Goal: among 10 films with (11-20) faces that contain arsenic, find one whose electron affinity is 4.33 eV within 0.03 eV. Method: PBEsol calculations in Quantum ESPRESSO, one candidate after another.

Each candidate's band gap is known from earlier calculations. The values are:

\begin{tabular}{lrrr}
\hline
candidate & crystal structure & film & band gap (eV) \\
\hline
Ga3As2N(11-20) & P3m1 & 5.6 Å & 0.62 \\
Al2Ga2InAs5(11-20) & R3m & 6.1 Å & 0.23 \\
Ga5As4P(11-20) & R3m & 7.9 Å & 0.94 \\
In2SbAs(11-20) & P3m1 & 6.7 Å & 0.69 \\
Al3GaBiAs3(11-20) & R3m & 10.3 Å & 0.28 \\
AlGa2As2P(11-20) & P3m1 & 7.9 Å & 1.02 \\
In4AsP2N(11-20) & R3m & 6.1 Å & 0.57 \\
GaIn4As5(11-20) & R3m & 4.2 Å & 1.50 \\
GaIn2SbAs2(11-20) & P3m1 & 4.3 Å & 1.33 \\
Al3In2As2P3(11-20) & R3m & 4.0 Å & 1.88 \\
\hline
\end{tabular}

Earlier results for films with (11-20) faces that contain arsenic show that those with a larger band gap mostly have a smaller electron affinity. This rule guides the choice of the next candidate. The first candidate is GaIn4As5(11-20). Its electron affinity comes out as 3.65 eV. This is too low, so the next candidate should have a smaller band gap. We take In4AsP2N(11-20), whose band gap is 0.57 eV. It gives 4.48 eV. Linear estimate from the last two results: band gap about 0.74 eV. The nearest remaining candidate, In2SbAs(11-20) at 0.69 eV, gives 4.32 eV. No further crystals need to be checked, because this result is within the tolerance. This crystal is the one that was looked for.